Screening of crystals of space group P4/mmm for a target mean nearest-neighbour distance

To identify which of 10 crystals of space group P4/mmm reaches a mean nearest-neighbour distance of 2.6479 Å within 0.0200 Å, the mean nearest-neighbour distance is calculated candidate by candidate with PBEsol as implemented in the unnamed plane-wave code. The mean atomic mass is already known for each candidate and is listed in the following table.

\begin{tabular}{lr}
\hline
candidate & mean atomic mass (u) \\
\hline
Fe4CoPt5 & 126 \\
BaNaTi2O6 & 35 \\
Ta3NbC4 & 85 \\
CoNiSn2 & 89 \\
PtSiGe & 99 \\
Al2Ni3 & 46 \\
LaLu2YO6 & 67 \\
HfNbSi2 & 82 \\
Ru3WSi2 & 91 \\
Ta3GaRu2 & 136 \\
\hline
\end{tabular}

The choice of candidates was guided by earlier results for crystals of space group P4/mmm, according to which those with a higher mean atomic mass mostly show a larger mean nearest-neighbour distance.

1. For LaLu2YO6, the first crystal calculated, the mean nearest-neighbour distance comes out as 2.2530 Å.
2. This result is too low, so a crystal with a higher mean atomic mass is taken next: Fe4CoPt5, with a mean atomic mass of 126 u. It gives 2.6499 Å.

This crystal is therefore the one that was sought, and the search was concluded after two runs.